Goal: find the pressure that brings the Grüneisen parameter of BaSe (rock salt) to 1.248, give or take 0.020. Method: PBEsol, code: VASP. Calculations can be done at 0, 1.5, 3 and 6 GPa, and at no other setting.

A first calculation at 0 GPa yields 1.459. With the first run at an end of the range and its value too high, there is just one side left to search. Next in line is 3 GPa, giving 1.256. That is within the tolerance, so the search ends here.